Objective: find the biaxial strain in the (100) plane at which the Debye temperature of B2SbAs (P-4m2) reaches 532.91 K within 1.00 K. Each run is a PBEsol calculation in Quantum ESPRESSO. Runs are available only at the following settings: 0, +1, +2 and +3 %.

The initial calculation at 0 % yields 551.47 K. First run: boundary setting, value too high. Consequently only one direction is open. The next run, with +2 %, returns 539.37 K. From a linear estimate the target lies at about +3.1 %. At +3 %, the nearest available setting, the value is 532.34 K. This value lies within the tolerance around the target of 532.91 K, so the search stops here.